Of 15 films that contain gallium, one is sought whose band gap is 0.996 eV, within 0.070 eV. Runs use PBE in GPAW, one candidate after another.

The mean nearest-neighbour distance of every candidate is already known from earlier calculations. The values are these.

```json
[
  {"candidate": "AlGa2AsP2(11-20)", "crystal structure": "P3m1", "film": "5.9 Å", "mean nearest-neighbour distance (Å)": 2.3931},
  {"candidate": "GaInS3(010)", "crystal structure": "Cm", "film": "5.7 Å", "mean nearest-neighbour distance (Å)": 2.3456},
  {"candidate": "Ga3In2As5(100)", "crystal structure": "Imm2", "film": "6.3 Å", "mean nearest-neighbour distance (Å)": 2.5290},
  {"candidate": "Al3Ga3Bi2SbAs3(010)", "crystal structure": "Cm", "film": "6.4 Å", "mean nearest-neighbour distance (Å)": 2.5513},
  {"candidate": "Ti4GaSi2Ge(010)", "crystal structure": "–", "film": "10 Å, Ge at the surface", "mean nearest-neighbour distance (Å)": 2.5335},
  {"candidate": "NaGaSe2(101)", "crystal structure": "I4/mcm", "film": "7.4 Å", "mean nearest-neighbour distance (Å)": 2.5302},
  {"candidate": "GaAlAs2(11-20)", "crystal structure": "R3m", "film": "12.2 Å", "mean nearest-neighbour distance (Å)": 2.4729},
  {"candidate": "TiGa6W(010)", "crystal structure": "C2/m", "film": "5.7 Å", "mean nearest-neighbour distance (Å)": 2.6744},
  {"candidate": "MnGa(101)", "crystal structure": "P4/mmm", "film": "10.9 Å", "mean nearest-neighbour distance (Å)": 2.6335},
  {"candidate": "GaBAs2(11-20)", "crystal structure": "R3m", "film": "11.2 Å", "mean nearest-neighbour distance (Å)": 2.1728},
  {"candidate": "CaGa2(11-20)", "crystal structure": "P6/mmm", "film": "6.5 Å", "mean nearest-neighbour distance (Å)": 2.7904},
  {"candidate": "Ga2BAs3(11-20)", "crystal structure": "P3m1", "film": "3.9 Å", "mean nearest-neighbour distance (Å)": 2.2198},
  {"candidate": "AgGaS2(110)", "crystal structure": "I-42d", "film": "8.2 Å", "mean nearest-neighbour distance (Å)": 2.3331},
  {"candidate": "Zr3Ga2(100)", "crystal structure": "P4/mbm", "film": "11.0 Å", "mean nearest-neighbour distance (Å)": 2.7447},
  {"candidate": "Al2GaAsP2(010)", "crystal structure": "Imm2", "film": "17.6 Å", "mean nearest-neighbour distance (Å)": 2.3915}
]
```

Earlier results for films that contain gallium show that those with a larger mean nearest-neighbour distance mostly have a smaller band gap. This guides the choice here, though the rule is drawn from films that contain gallium only.

The search starts with MnGa(101), whose band gap comes out at 0.000 eV.

Too low. The next candidate should have a smaller mean nearest-neighbour distance, so Al2GaAsP2(010) (2.3915 Å) is tried. It gives 1.020 eV.

That result meets the target of 0.996 eV, and the search stops after two runs.